### The pressure at which LuGaSn (Imma) attains a prescribed density

The target is a density of 8.750 g/cm³ for LuGaSn (Imma), with a tolerance of 0.040 g/cm³. The pressure is varied between runs, each calculated with MACE-MPA-0 in MACE 0.3.16. At settings other than 0, 1.5, 3 and 4.5 GPa, no runs could be done.

The first run, at 3 GPa, gives 9.027 g/cm³.

The current result is too high, and pressure raises the density. This fixes the side on which the next setting is chosen. At 1.5 GPa the calculation gives 8.772 g/cm³.

The deviation from the target is now within the tolerance, and the search is concluded.